## Finding the uniaxial strain along z that gives InP (zinc blende) a chosen band gap

This search looks for the uniaxial strain along z at which the band gap of InP (zinc blende) equals 0.34 eV, to within 0.01 eV. All runs are done with PBEsol in the unnamed code. A run can be set up at 0, +0.46, +1.82 and +3.12 %, but not at any other setting.

The search starts at 0 %. The result is 0.57 eV. The result of the first run, taken at an end of the available settings, is too high. This leaves the settings on one side only. With +1.82 %, the calculation gives 0.44 eV. Drawing a straight line through the last two results puts the target near +3.22 %. The next run is at +3.12 %, the nearest setting available, and gives 0.35 eV. This result is close enough to the target, so no further run is needed.